At which strain along [0001] under uniaxial stress does the density of Mg4ZnHgAs4 (P3m1) come to 5.620 g/cm³? The answer is found by calculations with LDA in VASP 6.6.1. A deviation of up to 0.006 g/cm³ is accepted. The available settings are limited to -4.5, -3, -1.5 and 0 %.

The search starts at 0 %. The result is 5.490 g/cm³.
The value so far is too low. Since stretching a crystal usually lowers its density, the next setting is taken from the side this points to. That setting is −1.5 %. It gives 5.535 g/cm³.
Fitting a straight line to the last two runs gives an estimate of −4.3 %. The run is made at −4.5 %, the nearest available setting. The result is 5.617 g/cm³.
This meets the tolerance. The workflow ends the search.